The aim was a lattice parameter c of 19.79 Å for Ga3As2P (P3m1), within 0.03 Å, by adjusting the pressure. All runs were GFN1-xTB calculations in tblite. The calculations can only be run at 0, 2, 4 and 6 GPa.

At 6 GPa, the starting point, the result was 19.45 Å. So far the value had come out too low. As pressure usually shortens the lattice parameters, the sensible next step was 2 GPa, and that run gave 19.78 Å. That falls within the tolerance, so no further runs were needed.